# Searching over share of C replaced by Si for a target longitudinal speed of sound in C (diamond)

I looked for the share of C replaced by Si at which C (diamond) has a longitudinal speed of sound of 11.827 km/s, allowing 0.500 km/s either way, and used Tersoff in LAMMPS for every run. The available settings are 0, 12.5, 50, 87.5 and 100 %. No runs are possible between or beyond these values.

My first run was at 0 %. It gave 18.531 km/s. The first run, made at the limit of the available settings, produced a value that was too high. All remaining candidates therefore lay on one side of it, and of these I took 50 %, which gave 12.041 km/s. Since this lies within the tolerance, no further runs were needed. The search took two runs in total.